Finding a suitable effective hole mass among crystals that contain mercury

This search looked for a crystal among 11 crystals that contain mercury with an effective hole mass of 0.199 mₑ, within 0.010 mₑ. The effective hole mass was computed one candidate at a time, with TASK in GPAW 26.7.0. The atomic positions and cell shapes came from an earlier relaxation with PBEsol. For each candidate, the band gap was known from earlier calculations. The values were as follows.

```
candidate        structure  band gap (eV)
Au2HgSiTe3S             Cm          0.621
Cu2HgSiTe3S             Cm          0.484
Cd2HgSeS2             Imm2          1.534
Ag2HgSiTe3S             Cm          1.000
Mg2HgTe2Se           I-4m2          2.007
MgHg2Te2S             Imm2          0.858
ZnHgSe2               P3m1          1.011
ZnHgS2                P3m1          1.680
Mg5Cd2Hg3TeSeS8         Pm          1.542
Zn2HgTe2Se           I-4m2          1.322
Cd2HgTe2Se           I-4m2          1.055
```

The choice was guided by earlier results for crystals that contain mercury, in which a larger band gap was mostly found together with a larger effective hole mass.

The first calculation was for Mg2HgTe2Se, and the result was 0.421 mₑ.

This was too high, so a crystal with a smaller band gap was chosen next: ZnHgSe2, whose band gap was 1.011 eV. It gave 0.259 mₑ.

A straight line through the last two results put the target at a band gap of about 0.642 eV. Of the remaining candidates, Au2HgSiTe3S came closest, with 0.621 eV, and it gave 0.193 mₑ.

This matched the target of 0.199 mₑ, and the search was stopped.